Target: a mean nearest-neighbour distance of 1.998 Å for Si2Ge5C3 (Cm), within 0.002 Å. To get there, the pressure is changed and each run is calculated in GPAW 26.7.0 with PBEsol. We can set up runs at 0, 4, 8 and 12 GPa and at no other setting.

The first setting tried is 4 GPa, which gives 2.014 Å. Current value too high. As pressure usually brings the atoms closer together, 8 GPa is the setting to try now. It gives 1.998 Å. This meets the target of 1.998 Å. Search ends.